We ask at which biaxial strain in the (0001) plane the mean nearest-neighbour distance of TaNb2C3 (P-6m2) reaches 2.1554 Å, within 0.0040 Å, and answer this with PBEsol calculations in ABINIT. Runs are available at -1.2, 0, +1.2 and +2.4 % and at no other settings.

At 0 %, the starting point, the result is 2.1278 Å. The value so far is too low. Since stretching a crystal usually moves its atoms apart, the next run moved to +2.4 %, which gave 2.1778 Å.

From a straight line through the last pair of results, the target should be reached near +1.3 %. The nearest setting available to us is +1.2 %, and it yields 2.1533 Å. The result falls within the tolerance, so this setting is the one we keep.